Among 11 crystals of three elements, the one with a band gap of 2.04 eV, within 0.10 eV, is sought. The band gap is calculated for one candidate at a time with HSE06 in VASP 6.6.1. Structural relaxation was carried out with PBE+D3(BJ) before the calculations reported here. For all candidates, the mean atomic mass is available beforehand. The values are listed below.

| candidate | structure | mean atomic mass (u) |
|---|---|---|
| WMoS4 | Cm | 68.0 |
| NaBiO2 | P4mm | 66.0 |
| LiBiCl4 | C2/m | 59.6 |
| In2SeS | P-3m1 | 85.2 |
| Sn4Se7S | Pm | 88.3 |
| Bi6TeSe5 | P3m1 | 148.0 |
| Hg2AsI | R3m | 150.8 |
| BiSb3Te6 | R3m | 134.0 |
| Bi2Te2S | R-3m | 141.0 |
| MgHgTe10 | C2/m | 125.1 |
| AlB6N7 | Fmm2 | 13.6 |

Among crystals of three elements, earlier results indicate that the band gap is mostly smaller where the mean atomic mass is higher. This trend was used in selecting candidates. The calculation for In2SeS, chosen as the first candidate, gives 1.40 eV. As the value falls short of the target, a candidate with a lower mean atomic mass is chosen, namely NaBiO2 (66.0 u), which yields 2.04 eV. With 2.04 eV, the value for NaBiO2 lies within the tolerance of the target of 2.04 eV, and the search is concluded.